Screening of crystals that contain gallium for a target formation energy

A search is made among 14 crystals that contain gallium for a formation energy of -1.2059 eV/atom, within 0.0500 eV/atom. One candidate at a time is calculated, with PBEsol in VASP. The candidates and their mean nearest-neighbour distance, taken from earlier calculations:

```
candidate     structure  mean nearest-neighbour distance (Å)
Sc2Al2GaSb5          Cc                                2.692
AlGa3SbN3          P3m1                                2.027
GaIn6As2P5         I4mm                                2.642
GaCd2AgO4          Ama2                                1.989
GaAgO2            I-42d                                1.974
GaIn3SbP3          Amm2                                2.486
AlGa2As3           P3m1                                2.452
Y2Sc2GaInN6          C2                                2.199
GaIn3Sb2As2       P-4m2                                2.651
GaTlSb2           P-4m2                                2.723
Ga5Sb3AsP           R3m                                2.499
ScGaCu2O4         P-31m                                1.885
YAl2Ga2InAs6         Cm                                2.489
Ga4SbP3             R3m                                2.382
```

Earlier results for crystals that contain gallium show that those with a larger mean nearest-neighbour distance mostly have a higher formation energy. This was used to guide the choice.

For Ga4SbP3, taken first, the formation energy is -0.2718 eV/atom.

Above target, so the next candidate has a smaller mean nearest-neighbour distance: ScGaCu2O4 at 1.885 Å, giving -1.8911 eV/atom.

A straight line through the last two points meets the target at a mean nearest-neighbour distance of about 2.095 Å. AlGa3SbN3 is taken as nearest, at 2.027 Å, and gives -0.3730 eV/atom.

The last two results, joined by a straight line, point to a mean nearest-neighbour distance of about 1.949 Å. Nearest among those left is GaAgO2 (1.974 Å), which gives -1.2022 eV/atom.

This crystal matches the target, so the search is stopped. Total: four runs.